Which of 16 crystals that contain molybdenum has a Fermi velocity of 4.527 ×10⁵ m/s, within 0.200 ×10⁵ m/s? The Fermi velocity is calculated with LDA in VASP, one candidate at a time. The crystal structures used here come from relaxations done with PBE. Candidates with their known mean atomic mass:

| candidate | mean atomic mass (u) |
|---|---|
| TiMo (Cmmm) | 72 |
| HfMoN2 (P-6m2) | 76 |
| TaMoN2 (P-3m1) | 76 |
| ZrMoN2 (R-3m) | 54 |
| CoNi2Mo (F-43m) | 68 |
| MoSiGe (I4mm) | 66 |
| TiMoN2 (P-3m1) | 43 |
| NbWMo2 (Cmm2) | 117 |
| TaMoCN (P3m1) | 76 |
| WMo (CsCl type) | 140 |
| WMo (P2_1/m) | 140 |
| TiMoC (P3m1) | 52 |
| MoP (WC type) | 63 |
| TiFe2Mo (P4/mmm) | 64 |
| HfMoN2 (P-3m1) | 76 |
| VMoN2 (P4/mmm) | 44 |

Guide for the search: among crystals that contain molybdenum, the mean atomic mass and the Fermi velocity have mostly risen together in earlier results, a higher mean atomic mass going with a higher Fermi velocity. The first crystal calculated is WMo (P2_1/m), giving 7.204 ×10⁵ m/s. Too high, so next a crystal with a lower mean atomic mass: HfMoN2 (P-6m2) (mean atomic mass 76 u), which gives 4.564 ×10⁵ m/s. Search finished with HfMoN2 (P-6m2), at 4.564 ×10⁵ m/s, after two runs.